**Finding a crystal with the wanted minimum direct gap among crystals that contain chlorine**

Using PBEsol+D3(BJ) in GPAW 26.7.0, we go through 16 crystals that contain chlorine one by one, looking for a minimum direct gap of 5.09 eV within 0.20 eV. All calculations start from structures relaxed with PBEsol. The mean atomic mass of each candidate is known beforehand and is shown below.

```
candidate   structure  mean atomic mass (u)
Ba2AuClO2        R-3m                    90
Cs3As2Cl9       P-3m1                    62
Cs2SnCl6        Fm-3m                    66
NaClO3         P2_1/m                    21
Cs2SnPbCl6     P4/mmm                    80
Li4BrCl3         C2/m                    27
Cs3P2Cl9        P-3m1                    56
Cs2LaAgCl6      Fm-3m                    73
IClO              R-3                    59
Cs3Bi2Cl9        P321                    81
Li5BrCl4         Immm                    26
CsS3Cl            R3m                    53
KClO3          P2_1/m                    25
BaCSNCl        P2_1/m                    46
Cs2GeSnCl6     P4/mmm                    67
Ba2CuClO2        R-3m                    68
```

In earlier results for crystals that contain chlorine, the ones whose mean atomic mass is higher mostly have a minimum direct gap that is smaller, so the mean atomic mass is a useful guide here. Our first calculation is for IClO and gives 1.40 eV. Below the target. NaClO3 has a lower mean atomic mass, 21 u, and gives 5.10 eV. This is the crystal we were looking for, so the search stops here.